For WS2 (single layer), I searched for the biaxial strain in its plane that gives a minimum direct gap of 1.84 eV within 0.02 eV, using calculations with GFN1-xTB in tblite. Only 0, +1, +2 and +3 % could be used as settings in my runs.

I started at +3 % and got 1.70 eV. The starting setting was already at the limit of the range, and the value was too low, so only one direction was left to search. The run with +2 % gave 1.84 eV. Because this result is within the tolerance of the target, I did not need any further runs.